**Finding the biaxial strain in the (001) plane that gives PbZrO3 (Amm2) the wanted in-plane stress**

The task here is to find the biaxial strain in the (001) plane at which PbZrO3 (Amm2) has an in-plane stress of -2.251 GPa, allowing 0.400 GPa either way. The calculations use LAK in VASP. For this question, I am limited to -1.6, -0.8, +0.8 and +1.6 %.

At +1.6 % the calculation gives 4.115 GPa. My result is too high at this point. Since more stretching needs more tensile stress, the next setting should be -0.8 %. It gives -2.187 GPa. At -0.8 % the value is -2.187 GPa, which meets the target of -2.251 GPa. This took two runs.